Among 13 crystals that contain gallium, we look for one with a band gap of 1.915 eV, within 0.080 eV, calculating each candidate separately with PBEsol in VASP.

The mean nearest-neighbour distance of each candidate is known from earlier calculations and is listed below.

| candidate | structure | mean nearest-neighbour distance (Å) |
|---|---|---|
| Ga4InAs2N3 | R3m | 2.060 |
| YAl2Ga3N6 | P-4m2 | 1.958 |
| AlGaIn3P5 | Imm2 | 2.444 |
| Ga6InN7 | R3m | 1.951 |
| ScGaB2N4 | Amm2 | 1.716 |
| Ba3NbGa3Si2O14 | P321 | 1.861 |
| Ga4InSb4P | R3m | 2.604 |
| Sc2GaIn3N6 | C2/m | 2.215 |
| Ga6SbAs5 | Cm | 2.462 |
| Sc3GaN4 | P2_1/m | 2.182 |
| Ga2InSbAs2 | P3m1 | 2.543 |
| Mg3Zn3Ga4N8 | C2 | 1.978 |
| Mn2Ga | I4/mmm | 2.402 |

Within crystals that contain gallium, those with a larger mean nearest-neighbour distance have mostly shown a smaller band gap in earlier results, and this guides the search.

1. First in line is Mg3Zn3Ga4N8, with a calculated value of 1.064 eV.
2. The result lies below the target. The next candidate therefore has a smaller mean nearest-neighbour distance: ScGaB2N4, at 1.716 Å, which gives 1.885 eV.

The result is close enough to 1.915 eV, so this crystal is the one the search was looking for.